# Crystals of space group P2_1/c screened for band gap

I used PBEsol in GPAW 26.7.0 to find which of 13 crystals of space group P2_1/c reaches a band gap of 2.8 eV. The tolerance was 0.1 eV, and each run covered one candidate.

From earlier calculations we have the mean nearest-neighbour distance for each candidate:

```
candidate,mean nearest-neighbour distance (Å)
PbTe2O5,1.94
NiIrGe2,2.39
HfVO4,1.94
HfGeO4,1.93
WTeO6,1.90
PdPtTe4,2.70
LuScAl2O6,1.87
Sr2TaBiO6,2.14
YCuSe2,2.52
CrF2,1.97
Pb2O3,2.18
Y2Si2O7,1.75
Ti2SiGe,2.50
```

Earlier results tell us something about crystals of space group P2_1/c. When the mean nearest-neighbour distance is larger, the band gap is mostly smaller. I relied on that. The first candidate is WTeO6. Its band gap comes out as 1.8 eV. The value is too low. Next came Y2Si2O7, with a smaller mean nearest-neighbour distance of 1.75 Å. That gives 5.0 eV. A straight line through the last two results puts the target at a mean nearest-neighbour distance of about 1.85 Å. LuScAl2O6 comes nearest among those left, at 1.87 Å. It gives 3.0 eV. The short answer is that the search found nothing. In total it took three runs. Based on what we computed and on the search rule, the mean nearest-neighbour distance we need lies between 1.87 Å and 1.90 Å. I went through the candidates we had not tried yet. None of them has a mean nearest-neighbour distance in that range. The best we got was 3.0 eV, for LuScAl2O6.